### Tuning the volume per atom of SiC (R3m) by strain along [1-100] under uniaxial stress

The workflow varies the strain along [1-100] under uniaxial stress for SiC (R3m). It stops when the calculated volume per atom is within 0.01 Å³ of 10.61 Å³. All runs use PBE in VASP. Runs are possible only at the following settings: -1.5, -0.75, 0, +0.75 and +1.5 %.

At 0 %, the first run gives 10.50 Å³. The current value is too low. It is known that stretching a crystal usually gives it more volume. The search therefore moves to +1.5 %, which gives 10.61 Å³. The result matches the target of 10.61 Å³ within the tolerance. No further runs are needed.